Searching among films with (11-20) faces that contain tin for a crystal with a chosen surface energy

This search looks among 11 films with (11-20) faces that contain tin for a surface energy of 1.883 J/m² within 0.070 J/m². Each candidate is calculated in turn with PBE in VASP.

Listed here is mean nearest-neighbour distance for the candidates, as found in earlier calculations.

| candidate | crystal structure | film | mean nearest-neighbour distance (Å) |
|---|---|---|---|
| NiAuSn2(11-20) | P-3m1 | 8.4 Å | 2.6158 |
| Sn2Pb3Se3S2(11-20) | R-3m | 6.4 Å | 2.7296 |
| HfCdAu2Sn2(11-20) | R3m | 4.6 Å | 2.7713 |
| NiSnAs2(11-20) | R3m | 6.0 Å | 2.3611 |
| Si3SnC4(11-20) | R3m | 8.1 Å | 1.8799 |
| Si3GeSnC3(11-20) | P3m1 | 3.4 Å | 1.8850 |
| Ti2SnC(11-20) | P6_3/mmc | 4.8 Å | 2.2504 |
| GeSnTeS(11-20) | R3m | 6.3 Å | 2.5898 |
| CdPt2Sn(11-20) | P-6m2 | 8.3 Å | 2.7087 |
| CaZrCu2Sn2(11-20) | R3m | 4.5 Å | 2.6389 |
| CdSnTe3(11-20) | R3m | 8.8 Å | 2.8685 |

Guiding the choice is a rule from earlier results for films with (11-20) faces that contain tin: as mean nearest-neighbour distance rises, surface energy mostly falls.

A first calculation on Sn2Pb3Se3S2(11-20) yields 0.447 J/m². Too low. Next is Si3GeSnC3(11-20), whose mean nearest-neighbour distance of 1.8850 Å is smaller, with a result of 0.569 J/m². The value lies below the target. A candidate with a smaller mean nearest-neighbour distance is needed. Si3SnC4(11-20), at 1.8799 Å, gives 2.105 J/m². After three runs, the search has not found the wanted crystal. The results so far, together with the rule that guided the search, place its mean nearest-neighbour distance between 1.8799 Å and 1.8850 Å, yet none of the untried candidates falls in that range. The closest result came from Si3SnC4(11-20), with 2.105 J/m².